The question is which of 9 crystals of space group P3m1 has a band gap of 1.2 eV, to within 0.1 eV. The band gap is calculated for one candidate at a time with FLEUR at the PBEsol level. The crystal structures had previously been relaxed with PBE. Each candidate's mean atomic mass is known from the outset and appears in the table that follows.

| candidate | mean atomic mass (u) |
|---|---|
| Si2Ge3Sn3 | 78.8 |
| Ta2CuAgS4 | 82.7 |
| Al4As3P | 45.5 |
| Al3Ga2In3N8 | 42.3 |
| HfTa2NbAl2Co6 | 86.7 |
| InAlN2 | 42.5 |
| AlBPN | 20.7 |
| TiSiC2 | 25.0 |
| ZnHgAsBr | 105.2 |

Earlier results for crystals of space group P3m1 show that those with a higher mean atomic mass mostly have a smaller band gap, and this guides the choice of candidate. The first candidate is HfTa2NbAl2Co6, whose band gap comes out at 0.0 eV. The next candidate, TiSiC2, has a lower mean atomic mass, namely 25.0 u, since the last result was too low. Its value is 0.9 eV. Being too low, the result points towards a lower mean atomic mass. The choice falls on AlBPN (20.7 u), which gives 1.2 eV. This crystal therefore meets the requirement, and the search is complete.